This search determines the biaxial strain in the (100) plane that brings the band gap of BeO (P4_2/mnm) to 7.09 eV, within 0.02 eV. Calculations use PBEsol and are performed in GPAW. Structures used in these calculations had been relaxed with HSE06. Runs are available only at the following settings: 0, +1, +2 and +3 %.

Starting at 0 %, the result is 7.24 eV.

The first run used a setting at one end of the available range and gave a value above the target. Only settings on one side remain. The next run uses +1 % and gives 7.10 eV.

The result agrees with the target of 7.09 eV within the tolerance. The search is complete after two runs.